The aim was to find which of 10 crystals of three elements had a band gap of 0.47 eV, within 0.05 eV. The band gap was calculated for one candidate at a time with LDA in GPAW. Relaxed structures were taken from prior rev-vdW-DF2 calculations.

Known values of mean atomic mass for the candidates are listed below.

```
candidate  structure  mean atomic mass (u)
Re2Te3Se        P3m1                139.03
TaCrTe4         P2/m                123.89
TaMoS4         P-6m2                 67.52
VGe2Bi           R3m                101.30
Cd4Se3S         Pmm2                 89.83
CrPS4           C2/m                 35.20
PdPtS4        P2_1/c                 71.62
ZnSn3O4         P4mm                 60.69
Mo2Te3Se       P-3m1                108.95
CaSnCl4       P4/nmm                 50.10
```

Among crystals of three elements, a higher mean atomic mass mostly went with a smaller band gap in earlier results, and the search made use of this. The first candidate was TaCrTe4, with a band gap of 0.00 eV. This was too low, so a crystal with a lower mean atomic mass came next: Mo2Te3Se, with a mean atomic mass of 108.95 u. It gave 0.48 eV. With this, the crystal matching 0.47 eV had been found, after two runs.